The aim is to find the pressure at which GeSn (zinc blende) has a lattice parameter a of 6.08 Å to within 0.01 Å, using r2SCAN in the unnamed plane-wave code. Only 0, 1.5, 3, 4.5 and 6 GPa can be used as settings for the runs.

The run at 0 GPa comes out at 6.13 Å. Pressure usually shortens the lattice parameters, as is well established. With the value too high, the search moves to 3 GPa and obtains 6.03 Å.

A straight line through the last two runs reaches the target at about 1.5 GPa. The nearest available setting is 1.5 GPa, which gives 6.08 Å. That is within the tolerance of the target, so the search stops here.

All runs are collected in the following table, in the order in which they were performed.

| pressure (GPa) | a (Å) |
|---|---|
| 0 | 6.13 |
| 3 | 6.03 |
| 1.5 | 6.08 |